The search described here concerns the biaxial strain in the (0001) plane at which the volume per atom of NbWTeSe3 (P3m1) attains 21.761 Å³, allowing a deviation of 0.040 Å³. It relies on calculations with PBE+D3(BJ), run in GPAW. Calculations can be performed only at the following settings: 0, +0.75, +1.5 and +2.25 %.

A first calculation is carried out at 0 % and returns 21.483 Å³.

It is known that stretching a crystal usually gives it more volume. As the value at this stage is too low, the search proceeds to +0.75 %, which gives 21.740 Å³. This agrees with the target within the tolerance, so no further calculation is required.